The search covers 13 crystals of space group P3m1 that contain oxygen, looking for a formation energy of −0.730 eV/atom within 0.090 eV/atom. I calculated the formation energy for one candidate at a time, with optB88-vdW in SIESTA. Here is the volume per atom of each candidate, taken from earlier calculations:

| candidate | volume per atom (Å³) |
|---|---|
| ZnGe2SnO5 | 14.9 |
| MgGe2SnO5 | 15.0 |
| VAl2SbO8 | 23.2 |
| TiPbCO | 16.8 |
| LuYO3 | 13.3 |
| SnPbCO | 20.1 |
| In2CO | 17.4 |
| Ga2CO | 13.0 |
| MgZnO2 | 12.2 |
| CdGe2SnO5 | 14.9 |
| GePbCO | 17.0 |
| ReWMoO9 | 13.9 |
| Ta2SeO3 | 14.6 |

The choice is guided by earlier results for crystals of space group P3m1 that contain oxygen: in those, a larger volume per atom mostly came with a higher formation energy.

For the first run I took ZnGe2SnO5, and the result is −1.297 eV/atom. The value is too low. Going to a larger volume per atom leads to TiPbCO at 16.8 Å³, which gives −0.674 eV/atom. This is close enough to the target of −0.730 eV/atom, so the search ends here, after two runs.